### Adjusting strain along [100] under uniaxial stress to reach a target transverse strain in LiBeAs (P4/nmm)

Target for this search: a transverse strain of -0.162 % for LiBeAs (P4/nmm), within 0.020 %, set by choosing the strain along [100] under uniaxial stress. The runs are done with WC in SIESTA 5.4.2. At present, the calculations can be carried out at -2, -1, +1 and +2 % only.

The first run, at -1 %, gives 0.126 %. Our value at this stage is too high, and a crystal that is stretched in one direction usually shrinks across it. The next setting is therefore +1 %, with a result of -0.090 %. Next, +2 % is chosen as the setting nearest to +1.7 %, where a straight line through the last two runs meets the target. It gives -0.169 %. That is close enough to -0.162 %, and the search stops after three runs.